Which of 15 crystals of four elements has a band gap of 2.957 eV, to within 0.200 eV? Candidates are calculated one after another with GLLB-SC in GPAW. The crystal structures had been relaxed with r2SCAN before these calculations were performed.

For all candidates, the mean atomic mass is available in advance, as shown below.

| candidate | structure | mean atomic mass (u) |
|---|---|---|
| Zn2BeSeS2 | Imm2 | 47.14 |
| Cd4P6ICl | C2 | 66.49 |
| MgZnSiO4 | C2/m | 25.97 |
| Al3GaSb2As2 | Pm | 68.00 |
| SrTe2C2N2 | C2/c | 56.41 |
| Cd5HgSeS5 | Cm | 83.49 |
| Sn4Pb2Se5S | Cm | 109.68 |
| SrMg2AsP | P3m1 | 48.43 |
| ZnCd2WN4 | Pc | 66.26 |
| Mg3Zn3TeS5 | P3m1 | 46.41 |
| ZrHfGe2O8 | P2 | 45.25 |
| Rb2KAsF6 | Fm-3m | 39.89 |
| Sn4TeSeS6 | C2 | 72.81 |
| ZrHf2TiO8 | C222 | 52.01 |
| K2AgSbBr6 | Fm-3m | 78.72 |

The search is guided by earlier results for crystals of four elements: in these, a higher mean atomic mass is mostly accompanied by a smaller band gap. For the first candidate, Cd5HgSeS5, the calculation yields 1.653 eV. With the value too low, Sn4TeSeS6 is chosen next for its lower mean atomic mass of 72.81 u. The calculation returns 2.879 eV. Sn4TeSeS6 meets the target, with 2.879 eV, after two runs.